### Choice of share of Ga replaced by Al for a target lattice parameter a of GaN (wurtzite)

The aim is to find the share of Ga replaced by Al at which the lattice parameter a of GaN (wurtzite) reaches 3.147 Å, within 0.004 Å. Calculations with MACE-MPA-0 in MACE are used. Only the settings 0, 12.5, 50, 75 and 100 % are accessible to the calculations.

The run at 50 % comes first and gives 3.166 Å. The value is too high. With a single run the direction is unclear, so a second run is made at 100 %. It gives 3.132 Å. A linear estimate from the last two runs gives about 78 %. The closest setting available is 75 %, which yields 3.147 Å. The result is within tolerance, which ends the search after three runs.

The runs described above are collected below in the order performed.

```
share replaced (%)  a (Å)
50                  3.166
100                 3.132
75                  3.147
```